## Screening crystals of two elements for a target density

Among 9 crystals of two elements, the aim is a density of 4.56 g/cm³ (tolerance 0.40 g/cm³). Candidates are calculated one by one using PBEsol in Quantum ESPRESSO.

Each candidate's mean atomic mass, known in advance, is given in the table.

| candidate | structure | mean atomic mass (u) |
|---|---|---|
| AgB | P6_3/mmc | 59.34 |
| HgTe | P3_121 | 164.09 |
| MgTi | CsCl type | 36.09 |
| Hf2Hg | I4/mmm | 185.86 |
| Ag4Pt | Im-3m | 125.31 |
| CoSb | P6/mmm | 90.35 |
| Hf3Zn | Pmm2 | 150.21 |
| NbAu2 | P6/mmm | 162.28 |
| Nb3Mo | Cmcm | 93.67 |

Guided by earlier results for crystals of two elements, in which the density is mostly higher where the mean atomic mass is higher, the search proceeds accordingly.

We start with Hf3Zn, which gives 12.67 g/cm³.

Too high: the next candidate needs a lower mean atomic mass. MgTi, at 36.09 u, yields 3.26 g/cm³.

Drawing a straight line through the last two results suggests a mean atomic mass near 51.86 u. The nearest remaining candidate is AgB (59.34 u), giving 7.98 g/cm³.

Within the candidate set, the search yields no hit. The expected mean atomic mass of the wanted crystal, inferred from the results and the guiding rule, lies between 36.09 u and 59.34 u. No untried candidate falls in this range. The closest computed value is 3.26 g/cm³, for MgTi.